The aim of this series is to determine at which biaxial strain in the (001) plane the band gap of MoCl3 (C2/m) reaches 1.273 eV, within 0.006 eV. Calculations with rVV10 in VASP 6.6.1 are used to answer this. The runs are restricted to -3.6, -2.4, -1.2 and 0 %, and no other settings are available.

The initial run was made at 0 % and produced 1.341 eV. The first run used the setting at one end of the range, and its value came out too high. That leaves only the settings on one side, so −1.2 % is tried next. It gives 1.314 eV. The direction of the last step was correct, but its size was not sufficient. Proceeding further to −2.4 % gave 1.271 eV. The tolerance is met, and the search is accordingly closed.